**Searching over the biaxial strain in the (0001) plane for a wanted band gap of ScInO3 (R32)**

For ScInO3 (R32), we want to find the biaxial strain in the (0001) plane at which the band gap comes to 2.78 eV, within 0.03 eV. We answer this with calculations using optB86b-vdW in VASP. The crystal structures used here were relaxed beforehand with a different method, PBEsol. Before we look for an answer, keep in mind that calculations can only be run at a fixed set of settings, namely 0, +1, +2 and +3 %.

To start, we run the calculation at 0 %. It gives 2.98 eV. With +2 %, the next run gives 2.70 eV. We chose this setting because the first run, made at one end of the range, gave a value that was too high, which leaves only the settings on one side. A straight line through the last two runs reaches the target at about +1.4 %. The nearest setting available is +1 %, and it gives 2.84 eV. The search ends without a matching setting. The target of 2.78 eV lies between the results for +1 % and +2 %, which are neighbouring settings, but neither result is within the tolerance. The closer of the two is +1 %, with 2.84 eV. A straight line between the two results would reach the target at about +1.4 %.